The question is which of 8 crystals that contain scandium reaches an effective electron mass of 0.627 mₑ, within 0.010 mₑ. Each candidate is calculated in turn, with WC in Quantum ESPRESSO 7.5. The structures used here come from a relaxation with PBE. That step came first.

Table: band gap for each candidate, from earlier calculations.

| candidate | structure | band gap (eV) |
|---|---|---|
| ScGa2InO6 | Cm | 1.8 |
| ScInN2 | P4/nmm | 0.5 |
| Sc2Al3BN6 | P3m1 | 2.2 |
| ScAlGaInO6 | Cm | 2.6 |
| La2ScAlO6 | P4/mmm | 2.9 |
| Sc2AlInO6 | Cm | 3.0 |
| YScO3 | R-3c | 3.7 |
| LaScO3 | P3m1 | 3.4 |

Earlier data on crystals that contain scandium: band gap and effective electron mass mostly rise together. So a larger band gap points to a larger effective electron mass. This guides the selection.

ScAlGaInO6 is calculated first. The effective electron mass is 0.322 mₑ. The result is too low. Next is a crystal with a larger band gap: YScO3, with 3.7 eV. It gives 0.629 mₑ. This crystal is the one sought. The search ends.